I wanted to know at which pressure the lattice parameter a of MoPBr (P-6m2) reaches 3.1387 Å, within 0.0030 Å. I answered this with calculations using LDA in CP2K 2026.2. The answer has to come from runs at 0, 1.5, 3 and 6 GPa, as I cannot run at any other setting.

I started at 0 GPa, which gives 3.1730 Å. So far the value is too high. Since pressure usually shortens the lattice parameters, I moved to 1.5 GPa, which gives 3.1547 Å. A straight line through the last two runs reaches the target at about 2.8 GPa. The nearest setting available is 3 GPa, which gives 3.1378 Å. With this result the search is finished, after three runs in total.

The table below lists all runs described above, in the order in which I made them.

| pressure (GPa) | a (Å) |
|---|---|
| 0 | 3.1730 |
| 1.5 | 3.1547 |
| 3 | 3.1378 |